Young's modulus across crystals of four elements and choice of a crystal with the wanted value

Calculations with AM05 (SIESTA) were run on one candidate after the other to find which of 13 crystals of four elements has a Young's modulus of 259.6 GPa, with a tolerance of 9.0 GPa.

For reference, the table below lists the formation energy of all candidates, taken from earlier calculations.

| candidate | structure | formation energy (eV/atom) |
|---|---|---|
| CsPbIF2 | P4/mmm | -1.9977 |
| NaGa2AgTe4 | I-4 | -0.3689 |
| MgZr2N3Cl | P4/mmm | -1.6536 |
| KGeI2Br | P4/mmm | -1.0470 |
| K4HgAsP | R3m | -0.4585 |
| Mg2SiSnO6 | Cm | -2.2421 |
| CsLiWO4 | F-43m | -2.3487 |
| Ba2TaAlO6 | Fm-3m | -3.1134 |
| Ta2SbPS2 | Cm | -0.6507 |
| Ba2ZrSnO6 | P4/mmm | -2.8508 |
| Sr2TiSnO6 | Fm-3m | -2.7606 |
| Ba2ZrHfO6 | P4/mmm | -3.4651 |
| ZnCdSn2O6 | R3 | -1.4285 |

For crystals of four elements, earlier results indicate that the Young's modulus is mostly lower where the formation energy is higher. This relation was used to choose candidates. To begin, NaGa2AgTe4 is taken, giving a Young's modulus of 27.4 GPa. Below target. Next is Sr2TiSnO6, chosen for its lower formation energy (-2.7606 eV/atom), with the result 257.9 GPa. Because this result lies within the tolerance, this crystal is the one sought, identified after two runs.